## On the biaxial strain in the (001) plane needed for a given strain normal to the plane in Ni3Cu2AuSn2 (Pm)

The question here is the biaxial strain in the (001) plane at which Ni3Cu2AuSn2 (Pm) attains a strain normal to the plane of 5.26 %, within 0.40 %, and it is answered by calculations with PBEsol in VASP. Runs could be performed at -2.4, -1.2, +1.2 and +2.4 % and at no other settings.

Starting at +1.2 %, the value obtained is -1.36 %. The value so far was too low. Since a crystal that is stretched in a plane usually gets thinner across it, the next run moved to -2.4 %, which gave 5.08 %. That result is within the tolerance, and no further runs were needed.